## Finding a crystal with the wanted band gap among crystals of space group R3m

We look for a crystal with a band gap of 3.2 eV, give or take 0.2 eV, among 15 crystals of space group R3m. The band gap is computed for one candidate after another, with LAK in VASP.

For each candidate, the formation energy from earlier calculations is as follows.

| candidate | formation energy (eV/atom) |
|---|---|
| VWCO | -0.75 |
| TiSnPb2O6 | -2.21 |
| YSc2Al2N5 | -1.59 |
| KBrO3 | -0.80 |
| In2BiP | -0.20 |
| HfTaCN | -1.20 |
| LiAlS2 | -1.36 |
| Al2O3 | -3.24 |
| VWPC | -0.24 |
| Si3Ge4Sn2C | 0.31 |
| Si4Ge7Sn3 | 0.11 |
| LiAlSe2 | -1.09 |
| NaPCO | -0.63 |
| AlIn4Sb5 | -0.30 |
| CsBrO3 | -0.83 |

For crystals of space group R3m, earlier calculations suggest that the formation energy and the band gap tend to move in opposite directions: a higher formation energy mostly means a smaller band gap. That guides which candidate to try.

The first candidate is VWPC, and its band gap comes out as 0.0 eV. That is too low, so a crystal with a lower formation energy is next: YSc2Al2N5, whose formation energy is -1.59 eV/atom. It gives 0.9 eV. Too low a value calls for a lower formation energy. The candidate TiSnPb2O6, with -2.21 eV/atom, is calculated next and gives 3.1 eV. This is the crystal we were looking for, so the search stops here.